**Selecting among crystals of space group Cm by maximum zone-centre phonon frequency without LO shift**

A maximum zone-centre phonon frequency without LO shift of 332 cm⁻¹, to within 10 cm⁻¹, is sought among 10 crystals of space group Cm. Each candidate in turn is calculated with PET-OMat-S in UPET.

Values of the volume per atom for all candidates, obtained in earlier calculations, are collected in the table below.

| candidate | volume per atom (Å³) |
|---|---|
| Al2GaIn3N6 | 13.465 |
| BiPSe4 | 35.444 |
| Al5BP6 | 19.112 |
| Mg4Pb4SeS7 | 28.179 |
| Al4GaAs5 | 23.599 |
| NbVMoO6 | 12.505 |
| BeCdSeS | 21.317 |
| Ti3NbSi8 | 14.574 |
| Ni5Pt3Si8 | 13.393 |
| Nb3W4 | 16.959 |

Previous work on crystals of space group Cm shows that a larger volume per atom usually goes with a lower maximum zone-centre phonon frequency without LO shift. Within crystals of space group Cm, this serves as a guide when choosing which candidate to calculate. For Al4GaAs5, the first candidate, the maximum zone-centre phonon frequency without LO shift comes out at 360 cm⁻¹. Too high, so the search moves to a larger volume per atom. Mg4Pb4SeS7, at 28.179 Å³, yields 333 cm⁻¹. The crystal sought has therefore been found, after two runs.